Runs with PBEsol in GPAW are used to find the pressure at which MoSi2 (I4/mmm) reaches a mean nearest-neighbour distance of 2.574 Å. A deviation of up to 0.001 Å is accepted. Calculations are available only at 0, 3, 6 and 12 GPa.

At 0 GPa, the first run gives 2.590 Å. A result that is too high calls for a change of setting. The change is chosen because pressure usually brings the atoms closer together. 6 GPa is taken next. It yields 2.574 Å. The target of 2.574 Å is reached within the tolerance. The search ends after two runs.